## Crystals that contain aluminium: search by minimum direct gap

We search 12 crystals that contain aluminium for a minimum direct gap of 1.27 eV within 0.10 eV, running vdW-DF-cx in Quantum ESPRESSO for one candidate after another. The geometries used here were relaxed with PBEsol in a separate step. For all candidates, the mean atomic mass is known in advance:

| candidate | mean atomic mass (u) |
|---|---|
| Al2GaBN4 (Pmm2) | 23.8 |
| Al2InSbAs2 (Imm2) | 73.4 |
| Al2BSbAs2 (Imm2) | 56.1 |
| Sc2AlInN4 (Cm) | 36.0 |
| AlGa5N6 (P3m1) | 38.3 |
| Al2GaSbAs2 (Imm2) | 65.9 |
| AlAsO4 (P3_121) | 27.7 |
| YSc2AlN4 (Cm) | 32.7 |
| AlIn3SbP3 (Pmm2) | 73.3 |
| Al3Ga3In2N8 (Pm) | 39.5 |
| AlGaCu2S4 (I-4) | 44.0 |
| K2LaAlTe4 (C2/m) | 94.3 |

In earlier results for crystals that contain aluminium, the minimum direct gap is mostly smaller where the mean atomic mass is higher. The search relies on this within these crystals.

We start with Al3Ga3In2N8. Its minimum direct gap comes out as 1.42 eV.

The result is above the target. We move to a higher mean atomic mass and try AlGaCu2S4 (44.0 u), which gives 1.23 eV.

The search therefore ends here, with this crystal as the one sought.